We searched for the biaxial strain in the (0001) plane that brings the mean nearest-neighbour distance of Ba2LaTaO6 (R-3) to 2.158 Å within 0.001 Å, using PBEsol in SIESTA. The possible settings are -3, -2, -1 and 0 %, and no others.

A first calculation at 0 % yields 2.175 Å. So far the result is too high, and stretching a crystal usually moves its atoms apart. The search therefore moves to -1 %, with 2.166 Å. A straight line through the last two runs reaches the target near -1.9 %. The nearest available setting, -2 %, gives 2.158 Å. The result is within tolerance, which ends the search after three runs.